## Finding the biaxial strain in the (0001) plane that gives AlFeBi2O6 (R3) a chosen mean nearest-neighbour distance

This section determines the biaxial strain in the (0001) plane that brings the mean nearest-neighbour distance of AlFeBi2O6 (R3) to 2.0023 Å within 0.0006 Å. The calculations use r2SCAN in VASP. We can run the calculation only at 0, +1, +2 and +3 %.

A first calculation at 0 % returns 1.9891 Å. So far the value is too low. Given that stretching a crystal usually moves its atoms apart, the search turns to +2 %, where the calculation yields 1.9982 Å. Drawing a straight line through the last two results, we expect the target at about +2.9 %. The nearest setting we can use is +3 %, which yields 2.0020 Å. The result is close enough to the target of 2.0023 Å, so no further run is needed.